Which of 10 crystals of space group P-3m1 has a degree of spin polarisation near the Fermi level of 64.2 %, within 3.0 %? I calculated the degree of spin polarisation near the Fermi level with r2SCAN in the unnamed code, one candidate at a time.

The following table shows, for every candidate, the volume per atom known from earlier calculations.

| candidate | volume per atom (Å³) |
|---|---|
| VCuS2 | 15.2 |
| CrAg2O2 | 13.0 |
| ZrCrN2 | 10.8 |
| MnAg2N2 | 11.9 |
| LiVS2 | 15.9 |
| HfCdCu2O4 | 14.0 |
| AlCo2 | 11.5 |
| Na2MnN2 | 13.9 |
| KErH2 | 20.0 |
| MnCu2N2 | 9.6 |

For crystals of space group P-3m1, earlier results indicate that a larger volume per atom mostly goes with a higher degree of spin polarisation near the Fermi level, and I chose the candidates with this in mind.

The first candidate is CrAg2O2, and its degree of spin polarisation near the Fermi level comes out as 84.8 %. Since the result is too high, the next candidate has a smaller volume per atom. I chose ZrCrN2 (10.8 Å³), which gives 21.5 %. The linear estimate from the last two results is a volume per atom of about 12.3 Å³. Among the remaining crystals, MnAg2N2 with 11.9 Å³ is nearest, and its result is 38.9 %. After three runs, the search ends without a match. From the results so far and the rule that guided the search, I expected the wanted crystal to have a volume per atom between 11.9 Å³ and 13.0 Å³, but none of the untried candidates falls in that range. The closest result was that of CrAg2O2, at 84.8 %.